Which of 13 crystals that contain aluminium has a formation energy of -3.01 eV/atom, within 0.10 eV/atom, is settled here by calculating the candidates one after another with PBE in VASP.

Earlier calculations give the volume per atom of each candidate, as listed below.

| candidate | volume per atom (Å³) |
|---|---|
| Ta3Al5 (P4/mmm) | 16.4 |
| Al8Cu2PtIr (P422) | 15.5 |
| TaAl10W (P312) | 15.9 |
| Al3Ga2Sb4As (R3m) | 28.8 |
| AlGaSe3 (R-3) | 21.7 |
| MnAl12Fe (Amm2) | 15.2 |
| Al2GaBiSb4 (P-4m2) | 33.5 |
| YAlN2 (R3m) | 14.4 |
| HoAlFe (Amm2) | 17.8 |
| Sc2AlGaO6 (Cm) | 11.4 |
| YAlSi2O7 (C2) | 11.2 |
| AlGaIn2Sb3As (Pmm2) | 31.4 |
| Al2NiCu (P4/mmm) | 12.7 |

Earlier results for crystals that contain aluminium show that those with a larger volume per atom mostly have a higher formation energy. This guides the choice among the candidates.

For MnAl12Fe, the first candidate, the formation energy comes out as -0.18 eV/atom. The result is too high, so the next candidate should have a smaller volume per atom: YAlSi2O7, at 11.2 Å³, which gives -3.03 eV/atom. This crystal is therefore the one that was sought.